Here is the search for a density of 7.424 g/cm³, within 0.200 g/cm³, among 12 crystals of space group P-3m1 that contain iodine. Each candidate was calculated in turn with PBE in VASP.

Below is the mean atomic mass of each candidate, which was known beforehand.

| candidate | mean atomic mass (u) |
|---|---|
| W2I3 | 149.68 |
| NbGaI2 | 104.11 |
| Sr2I | 100.71 |
| Ag2I3 | 119.29 |
| As2I3 | 106.11 |
| KPd2Se2I | 89.46 |
| Au2I3 | 154.93 |
| Pt3I2 | 167.81 |
| NaBI2 | 71.90 |
| Hf2I3 | 147.54 |
| Tl3I2 | 173.39 |
| Tl3ICl2 | 135.16 |

For crystals of space group P-3m1 that contain iodine, previous results suggest that the mean atomic mass and the density mostly rise together. Candidates with a higher mean atomic mass should therefore have a higher density, and I chose on that basis.

I started with Ag2I3, which gave 6.072 g/cm³.

That is too low, so the next candidate needed a higher mean atomic mass: Tl3ICl2, with 135.16 u. It gave 5.905 g/cm³.

Against the rule of thumb, Tl3ICl2 took the result further from the target, which shows that the mean atomic mass isn't all that matters. Since the result was too low, I moved to a crystal with a higher mean atomic mass, Au2I3 (154.93 u), and got 7.853 g/cm³.

A straight line through the last two results puts the target at a mean atomic mass of about 150.58 u. Of the candidates left, W2I3 comes nearest (149.68 u), and it gave 9.410 g/cm³.

That moved away from the target. So for W2I3 the mean atomic mass alone doesn't decide it. Since the result was too high, I moved to a crystal with a lower mean atomic mass, Hf2I3 (147.54 u), and got 7.515 g/cm³.

This one fits, and the search ended after five runs.